For ZnS (zinc blende), the share of Zn replaced by Hg is changed until the linear thermal expansion coefficient at 300 K is 4.63 ×10⁻⁶/K, within 0.20 ×10⁻⁶/K. All runs are done with PBEsol in Quantum ESPRESSO. Only the values 0, 25, 50 and 75 % can be sampled in the calculations.

A first run at 25 % yields 6.06 ×10⁻⁶/K. The value is too high. With one run, the direction is not yet known. A second run at 0 % gives 6.49 ×10⁻⁶/K. The direction was wrong. A run on the other side, at 50 %, gives 5.34 ×10⁻⁶/K. The last two runs, joined by a straight line, point to about 81 %. At 75 %, the nearest available setting, the result is 4.20 ×10⁻⁶/K. None of the available settings fits. The target of 4.63 ×10⁻⁶/K lies between the results of the neighbouring settings 50 % and 75 %. Neither is close enough. The best is 75 %, which gives 4.20 ×10⁻⁶/K. By a straight line, the target would be reached at about 66 %.